We look for a formation energy of −1.842 eV/atom, within 0.080 eV/atom, among 10 crystals that contain indium. Each candidate is calculated in turn with PBE in Quantum ESPRESSO.

For every candidate the mean atomic mass is known in advance. It is given in the table below.

<table>
<tr><th>candidate</th><th>structure</th><th>mean atomic mass (u)</th></tr>
<tr><td>InSb</td><td>CsCl type</td><td>118.3</td></tr>
<tr><td>InCoAgPd3</td><td>P3m1</td><td>100.1</td></tr>
<tr><td>Y2Sc4InN7</td><td>R3m</td><td>40.8</td></tr>
<tr><td>InSbSe3</td><td>Immm</td><td>94.7</td></tr>
<tr><td>ScZn3InO6</td><td>R3m</td><td>41.1</td></tr>
<tr><td>Al5GaIn2O12</td><td>P1</td><td>31.3</td></tr>
<tr><td>GaInBSb3</td><td>Cm</td><td>93.4</td></tr>
<tr><td>Al4Ga3InN8</td><td>P1</td><td>34.0</td></tr>
<tr><td>GaIn2As2P</td><td>I-4m2</td><td>80.0</td></tr>
<tr><td>GaIn5As2N4</td><td>Cm</td><td>70.8</td></tr>
</table>

To choose among the candidates, we use what earlier results show for crystals that contain indium: a higher mean atomic mass mostly comes with a higher formation energy.

The search begins with GaIn2As2P, whose formation energy is −0.262 eV/atom. Too high, so a lower mean atomic mass is wanted next. Al5GaIn2O12, with 31.3 u, gives −2.428 eV/atom. A linear estimate through the last two points gives a mean atomic mass of about 44.5 u. The remaining crystal closest to that is ScZn3InO6, at 41.1 u. It comes out at −1.886 eV/atom. So this crystal meets the target −1.842 eV/atom, and no further candidates need to be checked.